**Finding the share of Sn replaced by Pb that gives Pd2GeSn (Pmn2_1) the wanted density**

The aim here is to find the share of Sn replaced by Pb at which the density of Pd2GeSn (Pmn2_1) reaches 10.7 g/cm³, within 0.1 g/cm³. The calculations use LDA in VASP. The settings available for the runs were 0, 25, 50, 75 and 100 %, and no others.

We start at 75 %, which gives 11.1 g/cm³. This is too high, but a single point does not show the direction, so we make a second run at 50 %. The result is 10.7 g/cm³. With this result inside the tolerance, we can stop the search.